Search among crystals that contain selenium for a target Debye temperature

This section searches 15 crystals that contain selenium for a Debye temperature of 269.51 K, within 6.00 K. Each candidate is calculated in turn with PBEsol+D3 in SIESTA 5.4.2. The mean atomic mass is known for all candidates. The table lists it.

```
candidate	mean atomic mass (u)
Zn2TeSe (Pmn2_1)	84.3
Mg4SeO3 (Pm-3m)	28.0
MgCdSe2 (R3m)	73.7
Zn4TeSe3 (P-43m)	78.3
Mg2TeSe (Pmn2_1)	63.8
Mg2HgTe2Se (I-4m2)	97.2
ZnCdSe2 (R3m)	83.9
Zn3Te2Se (P3m1)	88.4
MgZnSe2 (P3m1)	61.9
GaTlSe2 (I4/mcm)	108.0
MgGaInSe4 (R3m)	75.0
CdCu2SiSe2S2 (Fmm2)	61.2
AlTlSe2 (I4/mcm)	97.3
SrMgSe2 (R-3m)	67.5
MgCd3Se2S2 (P3m1)	72.9
```

For crystals that contain selenium, earlier results link mean atomic mass and Debye temperature. A higher value of one mostly comes with a lower value of the other. The choice of candidates follows this.

The first candidate is MgGaInSe4. Its Debye temperature comes out as 168.55 K.

The result is too low. So the search turns to a lower mean atomic mass. The choice is CdCu2SiSe2S2, at 61.2 u. Its result is 269.33 K.

The tolerance is met. The search ends after two runs.